Notes on biaxial strain in the (0001) plane and the target minimum direct gap of AlGaCu2O4 (P-3m1)

Target: a minimum direct gap of 2.09 eV for AlGaCu2O4 (P-3m1), within 0.01 eV. To get there, the biaxial strain in the (0001) plane is changed and each run is calculated in Quantum ESPRESSO 7.5 with PBE. The available settings are -3, -2, -1 and 0 %, and no others can be run.

Beginning with 0 %, the value comes out at 1.98 eV. First run used the outermost setting, and the value was too low. That leaves settings on one side only. Next: -2 %, which gives 2.06 eV. The last two runs, joined by a straight line, put the target near -2.7 %. Next is -3 %, the nearest available, with 2.09 eV. Target reached, and the search ends after three runs.

For reference, here is the full list of runs so far, oldest first.

| strain (%) | minimum direct gap (eV) |
|---|---|
| 0 | 1.98 |
| -2 | 2.06 |
| -3 | 2.09 |